**Finding the biaxial strain in the (001) plane that gives ScInSiGeO7 (P1) a chosen mean nearest-neighbour distance**

Using SevenNet-0 in SevenNet 0.13.0, I searched for the biaxial strain in the (001) plane at which ScInSiGeO7 (P1) has a mean nearest-neighbour distance of 1.7731 Å, with a tolerance of 0.0006 Å. For this part of the report, the only settings that could be modelled were -2.4, -1.2, 0, +1.2 and +2.4 %.

Starting at 0 % gives a value of 1.7680 Å. It is known that stretching a crystal usually moves its atoms apart. As the result up to this point was too low, this pointed towards +2.4 %, which gave 1.7744 Å.

With the target between the results for 0 % and +2.4 %, a run at +1.2 % was the obvious next step. It gives 1.7729 Å. The result is within the tolerance of the target, so the search finished after three runs. If the runs are interpolated, a value of exactly 1.7731 Å would occur at roughly +1.36 %.